The share of As replaced by P at which Ga7Sb3As4 (R3) attains a given band gap

The task is to find the share of As replaced by P that brings the band gap of Ga7Sb3As4 (R3) to 0.40 eV, within 0.03 eV, with PBE calculations in the unnamed plane-wave code. No settings other than 0, 50, 75 and 100 % were accessible to the calculations.

Starting at 100 %, the result is 0.60 eV. The value from the first run, made at an extreme setting, exceeds the target. With the search thus confined to one side, 50 % follows and gives 0.20 eV. By a linear estimate from the last two runs, the target lies at about 75 %. The nearest setting, 75 %, yields 0.42 eV. This is close enough to the target, and three runs suffice.